Determination of the strain along [0001] under uniaxial stress at which GaAgO2 (R-3m) reaches a target minimum direct gap

Target: minimum direct gap of GaAgO2 (R-3m) equal to 2.107 eV, tolerance 0.020 eV. Variable: strain along [0001] under uniaxial stress. Method: LDA. Program: VASP. Runs are available only at the following settings: -0.8, 0, +0.8 and +1.6 %.

At +1.6 %, the calculated value is 1.842 eV.

First run: boundary setting, value too low. Consequently only one direction is open. The next run, with 0 %, returns 2.051 eV.

The last two results, joined by a straight line, put the target near -0.43 %. The run is made at -0.8 %, the closest available setting, and gives 2.152 eV.

-0.8 % and 0 % are neighbouring settings, and the target of 2.107 eV lies between their results. Neither result is within the tolerance. The closer one is obtained with -0.8 %: 2.152 eV. Linear interpolation between the two results reaches the target at about -0.44 %.